Finding the biaxial strain in the (0001) plane that gives Ga4CdSb4Se (R3m) a chosen strain normal to the plane

Let's find the biaxial strain in the (0001) plane at which the strain normal to the plane of Ga4CdSb4Se (R3m) hits 0.36 %, within 0.08 %. We use VASP with N12 for each run. Keep in mind that runs are possible only at -1.6, -0.8, +0.8 and +1.6 %, and at no other setting.

First we try +1.6 %. The result is -0.75 %. Here the physics tells us where to go: a crystal that is stretched in a plane usually gets thinner across it. Our value is too low, so we step to +0.8 % and get -0.38 %. The linear estimate from the last two runs is about -0.80 %. We take -0.8 %, the nearest setting we have, which gives 0.39 %. This is close enough to 0.36 %, and we can stop after three runs.

Laid out in order, the runs look like this.

\begin{tabular}{lr}
\hline
strain (\%) & normal strain (\%) \\
\hline
1.6 & -0.75 \\
0.8 & -0.38 \\
-0.8 & 0.39 \\
\hline
\end{tabular}